We look among 8 crystals of the Cu3Au type for one with a density of states near the Fermi level of 0.35 states/eV per atom, to within 0.03 states/eV per atom. Each candidate is calculated separately with LDA in GPAW. For each candidate we already have the mean nearest-neighbour distance from previous calculations, as listed here:

\begin{tabular}{lr}
\hline
candidate & mean nearest-neighbour distance (Å) \\
\hline
Ag3Pt & 2.804 \\
MnPd3 & 2.693 \\
AlFe3 & 2.507 \\
MnNi3 & 2.444 \\
Al3Pt & 2.740 \\
MnPt3 & 2.714 \\
BaBi3 & 3.549 \\
Ni3Ge & 2.468 \\
\hline
\end{tabular}

Earlier results for crystals of the Cu3Au type show that those with a larger mean nearest-neighbour distance mostly have a lower density of states near the Fermi level. We use this to guide the choice of the next candidate. First up is MnPd3, with a calculated density of states near the Fermi level of 1.10 states/eV per atom. Too high. We move to a crystal with a larger mean nearest-neighbour distance, namely Ag3Pt (2.804 Å), which gives 0.34 states/eV per atom. This is close enough to the target, and the search among the candidates ends here after two runs.